We want the band gap of NaLaTi2O6 (P4/mmm) to equal 1.888 eV, within 0.004 eV. The setting we vary is the strain along [110] under uniaxial stress. Each run is a PBEsol calculation in Quantum ESPRESSO. Only the following settings can be chosen for a run: -1.6, -0.8, 0, +0.8 and +1.6 %.

Let us start with 0 %. The result is 1.958 eV. The result is above the target. We do not yet know the direction to move. We try -1.6 % and get 1.973 eV. The result moved in the wrong direction. The next run is on the other side, at +1.6 %. It gives 1.890 eV. The result is close enough to the target of 1.888 eV. We can stop the search now.